**Which of the crystals of three elements has the wanted density**

Goal: among 10 crystals of three elements, find one whose density is 3.8 g/cm³ within 0.3 g/cm³. Calculations use SevenNet-0 in SevenNet, one crystal at a time. The table lists the known mean atomic mass of every candidate.

```
candidate     structure  mean atomic mass (u)
ZnCuTe2            P3m1                  96.0
TiSiO4            F-43m                  23.3
MnFe2Ge            R-3m                  59.8
Fe3Co2Ni          P-3m1                  57.3
TaNb3N4           P-6m2                  64.5
In6Au2Sn          P-3m1                 133.5
MgZnS2           P4/mmm                  38.5
HfTiN2             C2/m                  63.6
NbNiSi     half-Heusler                  59.9
Li2GeS3              Cc                  30.4
```

Earlier results show a trend for crystals of three elements. A higher mean atomic mass usually comes with a higher density. We choose candidates with this in mind.

First candidate: HfTiN2, with 9.9 g/cm³. Since the result is too high, the next candidate has a lower mean atomic mass: TiSiO4, at 23.3 u, giving 1.9 g/cm³. From the last two results, a straight line gives about 32.9 u for the mean atomic mass. We take Li2GeS3 (30.4 u) and get 2.4 g/cm³. A straight line through the last two results puts the target at a mean atomic mass of about 50.3 u. Of the remaining crystals, Fe3Co2Ni comes nearest (57.3 u). It gives 8.2 g/cm³. Fitting a straight line to the last two results points to about 36.9 u in mean atomic mass. Among those left, MgZnS2 is nearest with 38.5 u. Its result is 3.7 g/cm³. The result meets the target of 3.8 g/cm³, so this is our crystal.